Among 12 crystals that contain sulfur, we want one with a minimum direct gap of 2.557 eV, accepting a deviation of up to 0.070 eV. The candidates are run one by one with HSE06@PBE in GPAW 26.7.0. We did not relax the structures with the same method. They had been relaxed with PBEsol before these calculations. The candidates and their known mean atomic mass are listed in the table.

| candidate | mean atomic mass (u) |
|---|---|
| Zn3CdSeS3 (R3m) | 60.5 |
| Zn6Te3SeS2 (P31m) | 76.5 |
| Zr2HfSnS8 (I-4) | 61.3 |
| Y2Se2S (P-6m2) | 73.6 |
| CsInS2 (I-42d) | 78.0 |
| ZrSO (P2_13) | 46.4 |
| NaBiSeS (R3m) | 85.8 |
| Ge5Te2Se2S (Cm) | 80.8 |
| YTaS4 (P2/c) | 66.3 |
| SnS2 (I-42d) | 60.9 |
| Na3LiS4 (P-3m1) | 25.5 |
| Cd4Hg2SeS5 (P3m1) | 90.8 |

Within crystals that contain sulfur, earlier results link a higher mean atomic mass to a smaller minimum direct gap in most cases. This relation shapes the choice of candidates. The search begins with Zr2HfSnS8, with a minimum direct gap of 2.246 eV. That is too low, so the next candidate should have a lower mean atomic mass. We chose Zn3CdSeS3, whose mean atomic mass is 60.5 u, and it gives 2.568 eV. The result lies close enough to 2.557 eV, which makes this crystal the one we wanted. The search ended after two runs.